**Density of ZnSnO2 (P4mm) as a function of pressure**

For ZnSnO2 (P4mm), which pressure gives a density of 5.881 g/cm³, within 0.060 g/cm³? Each run is a PBE+D3(BJ) calculation in VASP 6.6.1. The calculations can be done at 0, 2, 4 and 6 GPa and at no other setting.

At 0 GPa, the first run gives 5.349 g/cm³. Because pressure raises the density and the current value is too low, the next setting to try is 2 GPa. This yields 5.764 g/cm³. The step was in the right direction. It was too small. At 4 GPa the value is 6.048 g/cm³. The target of 5.881 g/cm³ sits between two neighbouring settings, 2 GPa and 4 GPa. Neither result is within the tolerance. The best available choice is 2 GPa, which gives 5.764 g/cm³. A linear estimate places the target at about 2.8 GPa.